## Effective hole mass of Zn5Cd3Se3S5 (Cm) as a function of share of Zn replaced by Mg

To locate the share of Zn replaced by Mg that brings the effective hole mass of Zn5Cd3Se3S5 (Cm) to 0.583 mₑ (tolerance 0.009 mₑ), we carried out a series of PBE calculations with GPAW. Calculations are available only at the following settings: 20, 60, 80 and 100 %.

The first setting, 60 %, gives a value of 0.525 mₑ. The value falls short of the target. To establish the direction of change, a second calculation was performed at 20 %, yielding 0.405 mₑ. A straight line through the last two runs reaches the target at about 79 %. The nearest available setting, 80 %, gives 0.558 mₑ. Continuing in the same direction, the calculation at 100 % gives 0.585 mₑ. This agrees with the target of 0.583 mₑ within the tolerance, and the search ends after four runs. By interpolation, the setting that would give exactly 0.583 mₑ is estimated at about 98.5 %.

All of the calculations discussed in this section are listed below in the order of execution.

```
share replaced (%),hole mass (mₑ)
60,0.525
20,0.405
80,0.558
100,0.585
```